# Selecting from crystals that contain fluorine a crystal with a wanted effective electron mass

Which of these 8 crystals that contain fluorine reaches an effective electron mass of 0.56 mₑ, within 0.10 mₑ? Candidates are calculated singly with PBE+U in SIESTA.

From earlier calculations, the candidates have the following values of band gap.

```
candidate              band gap (eV)
CsRbMnHgF6 (P4_2/mmc)           1.35
VF2 (rutile)                    1.97
HfNF (half-Heusler)             3.85
LiCrF4 (I4_1/amd)               1.84
CsKMnF6 (F-43m)                 3.31
Cs2CuSbF6 (P4/mmm)              0.33
RbKNiF6 (F-43m)                 2.26
CsNaMnF6 (F-43m)                3.22
```

Earlier results for crystals that contain fluorine show band gap and effective electron mass mostly rising together: a larger band gap, a larger effective electron mass. The next candidate is chosen accordingly. First, HfNF. Its effective electron mass comes out as 1.17 mₑ. Since the value is too high, CsKMnF6 follows, its band gap being smaller at 3.31 eV. It yields 4.34 mₑ. The value for CsKMnF6 is further off than before, against the rule of thumb. Band gap is not all that matters, and the search continues. Since the value is too high, Cs2CuSbF6 follows, its band gap being smaller at 0.33 eV. It yields 0.45 mₑ. The result is below the target, so we move to a larger band gap and take CsRbMnHgF6, at 1.35 eV. Result: 0.52 mₑ. The search ends here: this crystal is the one sought, after four runs.